The question addressed is which of 11 crystals of three elements has a mean nearest-neighbour distance of 1.64 Å, within 0.04 Å. The mean nearest-neighbour distance is calculated one candidate at a time with PET-OMat-S in UPET.

The table below lists the known mean atomic mass of each candidate.

```
candidate        mean atomic mass (u)
Ni2Pt3Ir5 (Cm)                    166
SiGe5N8 (Cc)                       36
SiGe5N8 (I-4)                      36
MnPdS2 (Pmm2)                      56
V2Al3As3 (R32)                     51
Co3Cu3Sn2 (R3m)                    76
ScB2N3 (C2/m)                      18
HfCr4C5 (R-3m)                     45
Cr3MoO8 (Pm)                       32
PdSbSe (P2_13)                    102
SiGeO4 (Pmma)                      27
```

The selection is guided by a trend seen in earlier results for crystals of three elements: where the mean atomic mass is higher, the mean nearest-neighbour distance is mostly larger as well.

A first calculation was made for PdSbSe, giving 2.66 Å.

The last result lies above the target, which points to a crystal with a lower mean atomic mass. ScB2N3, at 18 u, produces 1.57 Å.

Drawing a straight line through the last two results gives a mean atomic mass of about 23 u for the target. Among those left, SiGeO4 (27 u) is nearest, and it yielded 1.65 Å.

With this result, the crystal sought is identified, and the search is stopped.